This part of the report searches for the number of layers that gives SnO (Pmn2_1) an ionisation energy of 5.26 eV, within 0.02 eV, based on calculations with LDA in GPAW. All calculations were done on structures that had previously been relaxed with rVV10. Only the settings 1, 2, 3 and 4 layers were available for the runs.

At 1 layer, the first calculation gives 5.67 eV. Run one used an end setting and came out too high. That leaves settings on one side only. Next is 2 layers, which gives 5.41 eV.

Because the last step was in the right direction but too small, 4 layers was tried next, further along, and it gives 5.19 eV. The target lies between the results at 2 layers and 4 layers, so the next run was made at 3 layers, between the two, and it gives 5.26 eV. That is within the tolerance, so this run concluded the search.